**Setting the volume per atom of Pb2SbBr (P3m1) by biaxial strain in the (0001) plane**

We want the biaxial strain in the (0001) plane at which Pb2SbBr (P3m1) has a volume per atom of 40.630 Å³, give or take 0.030 Å³. I used PBE in CP2K to find it. The settings available to me are -0.75, 0, +0.75 and +1.5 %, and nothing in between.

I started at 0 %. That gives 40.171 Å³. The current value is too low. The relevant fact here is that stretching a crystal usually gives it more volume. Following it, the next setting is +1.5 %. That run gives 40.609 Å³. That is within the tolerance, so the search stops here.